To establish the biaxial strain in the (001) plane at which the density of Al4Cu15 (P4/mmm) equaled 7.426 g/cm³ to within 0.008 g/cm³, a series of EAM calculations was run in LAMMPS. Only the settings 0, +1.5, +3 and +4.5 % were available for the calculations.

The search began at 0 %, which gave 7.488 g/cm³. It is known that stretching a crystal usually lowers its density. As the current value was too high, +1.5 % was tried next and yielded 7.429 g/cm³. This value fell within the tolerance, so the search was concluded after two runs.